Target: a formation energy of −1.04 eV/atom, with a tolerance of 0.06 eV/atom, from a pool of 10 crystals that contain titanium. We calculate candidates one by one with r2SCAN in the unnamed plane-wave code. Earlier calculations provide the mean nearest-neighbour distance for every candidate, listed in the following table.

```
candidate	mean nearest-neighbour distance (Å)
Ti3Rh2Mo (P4/mmm)	2.664
TiIrO4 (Cmmm)	1.972
TiCo2Mo2Si3 (Cmcm)	2.329
Ti2Co2MoSi3 (Cmcm)	2.332
Hf2TiC3 (P-3m1)	2.261
TiTaCN (P-6m2)	2.199
Ti2TaSi6 (C222)	2.557
KLaTi2O6 (Pmm2)	2.079
TiNbMoC2 (R3m)	2.131
TiW2 (Cmmm)	2.690
```

In earlier results for crystals that contain titanium, the formation energy was mostly higher where the mean nearest-neighbour distance was larger. This tells us which candidate to try next.

We start with Ti3Rh2Mo: −0.65 eV/atom. That is too high, so the next pick has a smaller mean nearest-neighbour distance: Ti2TaSi6, at 2.557 Å. It gives −0.51 eV/atom. That run for Ti2TaSi6 moved away from the target. Mean nearest-neighbour distance does not settle it by itself, and we carry on. Since that is too high, we choose Ti2Co2MoSi3, with a smaller mean nearest-neighbour distance of 2.332 Å, and obtain −0.67 eV/atom. Since that is too high, we choose Hf2TiC3, with a smaller mean nearest-neighbour distance of 2.261 Å, and obtain −1.07 eV/atom. The search stops with this crystal, since it is the one we were looking for.